Among 9 crystals of space group P-3m1, one with a maximum zone-centre phonon frequency without LO shift of 554.43 cm⁻¹, within 20.00 cm⁻¹, is sought. Calculations with SevenNet-l3i5 in SevenNet are run one candidate at a time.

All candidates have a known mean atomic mass. The table gives these values.

| candidate | mean atomic mass (u) |
|---|---|
| Hg3Te2S | 148.2 |
| BaSr2Zr3O9 | 48.7 |
| ZrAlN2 | 36.6 |
| Al2Ni9Ge | 54.6 |
| Cs3Ta2NbO9 | 66.5 |
| K3Ta2NbO9 | 47.7 |
| Al3Ni2Rh | 50.2 |
| Rb3Ta2NbO9 | 57.0 |
| Na3Ta2NbO9 | 44.5 |

We choose candidates using a trend in earlier results for crystals of space group P-3m1. In these, the maximum zone-centre phonon frequency without LO shift is mostly lower when the mean atomic mass is higher.

1. Rb3Ta2NbO9 is the first candidate. It gives 796.67 cm⁻¹.
2. Too high. A crystal with a higher mean atomic mass is next. Cs3Ta2NbO9 has 66.5 u and gives 699.18 cm⁻¹.
3. Since the value is too high, we move to a higher mean atomic mass. The candidate is Hg3Te2S (148.2 u), which gives 152.28 cm⁻¹.

The search ends without a match. From the results so far and the search rule, the wanted crystal should have a mean atomic mass between 66.5 u and 148.2 u. No untried candidate lies in that range. The closest result was that of Cs3Ta2NbO9, at 699.18 cm⁻¹.